Calculations with MACE-MPA-0 in MACE are used to determine the pressure at which the lattice parameter c of GaN (wurtzite) equals 5.1899 Å, within 0.0060 Å. It is assumed that runs are possible at 0, 3, 6, 9 and 12 GPa and at no other settings.

At 0 GPa, the calculation yields 5.2504 Å. It is known that pressure usually shortens the lattice parameters. With the current value too high, the setting is therefore moved to 6 GPa, and 5.1869 Å is obtained. This value is accepted, as it lies within the tolerance of the target. If the results are interpolated, exactly 5.1899 Å is expected at about 5.72 GPa.